The question was at which biaxial strain in the (100) plane the volume per atom of Sr2RuO4 (I4/mmm) reaches 14.345 Å³, within 0.030 Å³. We answered it with PET-OMat-S calculations in UPET. Runs were only possible at 0, +1, +2 and +3 %.

We started at 0 %, which gave 13.991 Å³. Because stretching a crystal usually gives it more volume and the last result was too low, the next setting followed directly: +1 %. Its run gave 14.163 Å³. Drawing a straight line through the last two results put the target near +2.1 %. The closest setting we could use was +2 %. It gave 14.344 Å³. This was within the tolerance, so the search ended after three runs.